Which of 9 crystals that contain zirconium has a Debye temperature of 601 K, within 20 K? We calculate the Debye temperature for one candidate at a time, with PET-OMAD-S in UPET 0.3.1. For each candidate, the mean nearest-neighbour distance comes from earlier calculations. They are listed here.

```
candidate	structure	mean nearest-neighbour distance (Å)
Zr2Hf5N7	C2/m	2.234
Zr2HfNbN4	P-6m2	2.229
ZrTiW2C4	C2/m	2.150
ZrHf3CN3	Amm2	2.250
Zr3Ta2C5	R-3m	2.263
Zr2SiGe	P2_1/m	2.629
Zr2TiB6	R-3m	2.006
ZrWC	P3m1	2.180
ZrAl2B6	R-3m	1.984
```

Earlier results for crystals that contain zirconium show a pattern. Those with a larger mean nearest-neighbour distance mostly have a lower Debye temperature. This guides the choice of the next candidate.

1. We start with Zr2TiB6. The result is 939 K.
2. The result is above the target. We turn to a crystal with a larger mean nearest-neighbour distance: Zr3Ta2C5, at 2.263 Å. Its result is 590 K.

So the search has found its crystal. It took two runs.